Candidates: 9 films that contain zinc. Target surface energy 0.22 J/m² ± 0.03 J/m². One calculation per candidate, CHGNet 0.3.0, the chgnet package. Known values of mean nearest-neighbour distance from previous calculations, per candidate:

| candidate | crystal structure | film | mean nearest-neighbour distance (Å) |
|---|---|---|---|
| MgZn2CdO4(010) | Amm2 | 7.9 Å | 1.9493 |
| Mg2Zn2CdTe5(010) | Imm2 | 6.7 Å | 2.6853 |
| Zn2CdTe3(11-20) | P3m1 | 4.5 Å | 2.6221 |
| ZnS(10-10) | P6_3mc | 4.4 Å | 2.2188 |
| Sr2ZnWO6(010) | P2_1/c | 8.4 Å | 2.0006 |
| Mg3ZnO4(110) | P4/mmm | 6.3 Å | 2.1118 |
| Zn4CdSe5(100) | I-4m2 | 8.1 Å | 2.4582 |
| ZnSe(10-10) | wurtzite | 10.5 Å | 2.4317 |
| ZnWO4(010) | P2/c | 11.4 Å | 1.9004 |

For films that contain zinc, earlier results give a trend: where the mean nearest-neighbour distance is larger, the surface energy is mostly lower. The choice of candidates follows this.

Start with Mg2Zn2CdTe5(010): 0.14 J/m².

This is too low, so the next candidate has a smaller mean nearest-neighbour distance: Zn2CdTe3(11-20), with 2.6221 Å. It gives 0.07 J/m².

Against the heuristic: Zn2CdTe3(11-20) is further from the target. Mean nearest-neighbour distance is not all that counts. Continuing. To bring the result up, ZnSe(10-10) is calculated next, with a smaller mean nearest-neighbour distance of 2.4317 Å. It gives 0.27 J/m².

A line through the last two points gives mean nearest-neighbour distance near 2.4793 Å. Zn4CdSe5(100), at 2.4582 Å, is nearest. Result 0.22 J/m².

That meets the target of 0.22 J/m², so this crystal is the one looked for. Stopped after four runs.